Here is the question. Which of these 14 sodium-doped crystals has a change in volume per atom of 0.763 %, within 0.100 %? We calculate the change in volume per atom one candidate at a time, with SevenNet-0 in SevenNet 0.13.0. The table below lists the distance to the site's neighbours for each candidate. These values come from earlier calculations.

```
candidate	crystal structure	defect	mean distance to neighbours (Å)
LiAgCl2	C2/m	Na-doped, cell of 32 atoms	2.790
Mg2AlAgS4	I-42m	Na-doped, cell of 40 atoms	2.654
Ca2ZnP2	I4/mmm	Na-doped, cell of 25 atoms	3.017
Mg2Al3GaO8	C2/m	Na-doped, cell of 28 atoms	2.181
Cu2ZnSnS4	I-4	Na-doped, cell of 32 atoms	2.604
CaB2S4	Cccm	Na-doped, cell of 42 atoms	3.041
Mg2NbAlO6	R3	Na-doped, cell of 40 atoms	2.312
GeO2	P4_2/mnm	Na-doped, cell of 48 atoms	2.154
AuSn	NiAs type	Na-doped, cell of 32 atoms	3.027
IrO2	P4_2/mnm	Na-doped, cell of 24 atoms	2.182
K2CaC2O6	R-3m	Na-doped, cell of 44 atoms	2.970
SrS	rock salt	Na-doped, cell of 32 atoms	3.067
Sn3Te2S	P-3m1	Na-doped, cell of 24 atoms	3.171
ZrHfCN	P3m1	Na-doped, cell of 36 atoms	2.449
```

Earlier results give us a hint for sodium-doped crystals. Those with a larger distance to the site's neighbours mostly have a smaller change in volume per atom. We let this guide the choice.

We calculate Na-doped Mg2Al3GaO8 first and get 1.710 %.

The result is too high, so the next distance to the site's neighbours should be larger. Na-doped ZrHfCN has 2.449 Å. It gives 0.734 %.

This is close enough. Na-doped ZrHfCN comes out at 0.734 %. In total we needed two runs.